The goal is to find the thickness of a film with (101) faces that gives WSi2 (I4/mmm) a density of states near the Fermi level of 0.375 states/eV per atom, within 0.010 states/eV per atom. Calculations with PBEsol in VASP are used for this. A relaxation with PBE was done first. The calculations here use the resulting structures. The set of possible settings is 6, 9, 12 and 14.9 Å, and no others can be run.

The first run, at 12 Å, gives 0.438 states/eV per atom. This is too high. One result is not enough to tell which way to change the setting. I therefore tried 9 Å, which gives 0.452 states/eV per atom. The last step went the wrong way. So the next run is at 14.9 Å, on the other side. It gives 0.379 states/eV per atom. The target of 0.375 states/eV per atom is met within the tolerance. The search took three runs.